This search asks at which pressure the Fermi velocity of ZrTiN2 (P4/mmm) reaches 7.522 ×10⁵ m/s, within 0.010 ×10⁵ m/s. r2SCAN calculations in VASP answer it. The data set contains runs at 0, 2, 4 and 8 GPa only.

We start at 0 GPa and obtain 7.393 ×10⁵ m/s. The search opens at the extreme setting, and the result falls short of the target. Settings on one side are all that is left, and the next run, at 2 GPa, yields 7.457 ×10⁵ m/s. A straight line through the last two runs reaches the target at about 4.0 GPa. The nearest available setting is 4 GPa, which gives 7.518 ×10⁵ m/s. That matches the target of 7.522 ×10⁵ m/s within the tolerance, and the search ends after three runs.